### Biaxial strain in the (0001) plane needed for a chosen density in NiPdGe (P3m1)

This search finds the biaxial strain in the (0001) plane for which the density of NiPdGe (P3m1) equals 9.18 g/cm³ within 0.01 g/cm³. Calculations: PBE, VASP. The search is limited to -1.6, -0.8, 0, +0.8 and +1.6 %. Runs at other settings are not possible.

Starting at 0 % yields 9.25 g/cm³. The value is too high, but the direction is not yet known. A second run at -1.6 % gives 9.19 g/cm³. This lies within the tolerance of the target. The search took two runs.